### Searching crystals that contain indium for one with the wanted band gap

The question was which of these 11 crystals that contain indium reaches a band gap of 0.522 eV, give or take 0.050 eV. I worked through them one by one with rSCAN in VASP. The atomic positions and cells were taken from a prior PBE relaxation.

Here are the candidates with their mean atomic mass, which I had beforehand:

```
candidate	structure	mean atomic mass (u)
GaIn4Sb5	R3m	114
InSb	Pmmn	118
ScGaInN3	I4mm	45
Ga4InAs4P	Cm	72
AlGa2InSe6	Cm	76
Co3InN	Pm-3m	61
In5AsP4	R3m	77
YSc2InN4	Pmm2	44
AlGa2InSb4	Pm	96
InCuPtSn	F-43m	123
InAuSb2	R3m	139
```

From what we already know about crystals that contain indium, a smaller band gap usually comes with a higher mean atomic mass. That guided the next pick. The first candidate was AlGa2InSe6. Its band gap is 0.751 eV. The result exceeded the target, and a candidate with a higher mean atomic mass was chosen, AlGa2InSb4 at 96 u. This gave 0.279 eV. The last two points, on a straight line, suggest a mean atomic mass of about 86 u. Among those left, In5AsP4 is nearest with 77 u. It came out at 0.493 eV. That makes this the crystal I was after, matching 0.522 eV closely enough.